Using PBE+D3(BJ) in VASP 6.6.1, we look for the share of Cl replaced by Br that brings the volume per atom of ZrCl4 (P2/c) to 32.221 Å³, with a tolerance of 0.200 Å³. The available settings are limited to 0, 37.5, 62.5, 87.5 and 100 %.

We start at 37.5 % and get 29.588 Å³. Too low so far. To see which way the value moves, we make a second run at 0 %, which gives 27.555 Å³. Drawing a straight line through the last two results, we expect the target near 86 %. We take the closest available setting, 87.5 %, and get 31.879 Å³. The last two runs, joined by a straight line, put the target at roughly 94 %. At 100 %, the closest setting to that, the result is 32.321 Å³. The result is close enough to the target, so we are done after four runs.